**Searching crystals of space group P2/m for a given net spin moment per atom**

Among 14 crystals of space group P2/m, the search looks for one with a net spin moment per atom of 0.97 μB (within 0.04 μB). Each candidate is calculated separately with PBEsol in GPAW. Earlier calculations give the density of states near the Fermi level for every candidate, as shown in the following table.

| candidate | DOS within 0.2 eV of the Fermi level (states/eV per atom) |
|---|---|
| FeCo2Pt | 0.91 |
| Al5CoCu3 | 0.45 |
| MnMoB8 | 0.16 |
| CoCuPt2 | 1.19 |
| NaLiV2Se4 | 0.99 |
| FeNiPt2 | 0.94 |
| CaTiCd4Sb4 | 0.43 |
| Co2PtRh | 1.39 |
| VBiTe4 | 0.59 |
| Mn3WSb4 | 0.88 |
| TiCr2MoN4 | 0.51 |
| Co5Si3Ge2 | 0.58 |
| VCuCl2F | 0.41 |
| Cr3WSb4 | 0.64 |

Earlier results for crystals of space group P2/m show that those with a higher density of states near the Fermi level mostly have a larger net spin moment per atom. This guides the choice of candidates.

The first candidate is VCuCl2F, and its net spin moment per atom comes out as 0.60 μB.

To bring the result up, the search picks a crystal with a higher density of states near the Fermi level: Cr3WSb4 (0.64 states/eV per atom). It gives 1.01 μB.

The search stops here, since this crystal is the one that was looked for.